The problem is to find the share of Si replaced by Sn at which the mean nearest-neighbour distance of TiSi3O8 (P3m1) reaches 1.87 Å, within 0.01 Å. Calculations with r2SCAN in VASP are used to answer it. The search is restricted to the settings at which runs can be performed, namely 0, 33.3, 66.7 and 100 %.

At 33.3 %, the initial run gives 1.65 Å. The result lies below the target. To learn in which direction to move, we make a second run at 66.7 % and obtain 1.74 Å. Since the last step moved toward the target without reaching it, we continue to 100 %, where the result is 1.86 Å. The result is within the tolerance, so the target of 1.87 Å is met and no further runs are needed.